**Picking a crystal by its Debye temperature among crystals of four elements**

The goal: among 12 crystals of four elements, find a Debye temperature of 644.88 K. Within 20.00 K is fine. The Debye temperature comes from PET-MAD-S 1.6, run in UPET, candidate by candidate.

We already know the volume per atom of each candidate from earlier calculations. Here they are.

| candidate | structure | volume per atom (Å³) |
|---|---|---|
| ZrHfNb2N4 | P-6m2 | 11.187 |
| Ca12As3PN4 | Pm | 21.184 |
| Y6GaInC2 | Fm-3m | 23.239 |
| Ta2NbW3C5 | P1 | 11.334 |
| Y2MgAg2Sn | P3m1 | 23.830 |
| Al4SbAs2P | P3m1 | 23.859 |
| BaZn2TeC | P3m1 | 22.182 |
| LuYMgOs | F-43m | 21.323 |
| Si3GeSn2N8 | R3m | 10.097 |
| ZnCd3Te2Se2 | Cmm2 | 30.243 |
| Al2Ga2SbAs3 | R3m | 24.323 |
| Mg4TeSeS2 | P3m1 | 26.062 |

Here is a useful trend. Among crystals of four elements, when the volume per atom is larger, the Debye temperature is mostly lower. Earlier results show this. We follow it.

The first run is Al2Ga2SbAs3, and it gives 323.47 K. The value is too low, so we move to a smaller volume per atom. We take Ta2NbW3C5 (11.334 Å³) and get 472.58 K. Below target. Next is Si3GeSn2N8, whose volume per atom is smaller, at 10.097 Å³. We get 784.28 K. A linear estimate from the last two results says: volume per atom near 10.650 Å³. The nearest candidate left is ZrHfNb2N4, with 11.187 Å³. Result: 636.95 K. So this is the crystal we were looking for.